Finding the pressure that gives Al2O3 (R-3c) the wanted lattice parameter c

Let's find which pressure brings the lattice parameter c of Al2O3 (R-3c) to 12.75 Å, within 0.02 Å. The calculations use PBEsol in VASP. The set of possible runs is limited to 0, 5, 10, 15 and 20 GPa.

We start at 0 GPa and get 13.01 Å. The value so far is too high. We know that pressure usually shortens the lattice parameters, so the next setting should lie on the side that corrects this. That points to 10 GPa, which gives 12.84 Å. Using a straight line through the two latest runs, we'd expect the target at about 15.3 GPa. We run the nearest setting, 15 GPa, and get 12.76 Å. Since this is within the tolerance of the target value, there is no need for another run.

The table below gathers the runs we just walked through, listed in the order they were done.

```
pressure (GPa)  c (Å)
0               13.01
10              12.84
15              12.76
```